### Finding the shear strain between [100] and [001] that gives Ba3Zr2HfO9 (Cmmm) a chosen band gap

At what shear strain between [100] and [001] does the band gap of Ba3Zr2HfO9 (Cmmm) come to 3.215 eV, within 0.009 eV? To answer this, we carried out PBE calculations with CP2K. The geometries entering these calculations come from a prior relaxation with PBEsol. Runs could be performed only at 0, +1.2, +2.4 and +3.6 %.

Starting at 0 %, we obtain 3.267 eV.

Because the first run was made at an extreme setting and its value came out too high, the search can move in one direction only. With +2.4 %, the result is 3.154 eV.

A straight line through the last two runs reaches the target at about +1.1 %. The nearest available setting is +1.2 %, which gives 3.214 eV.

That result lies within the tolerance, so the search stops after three runs.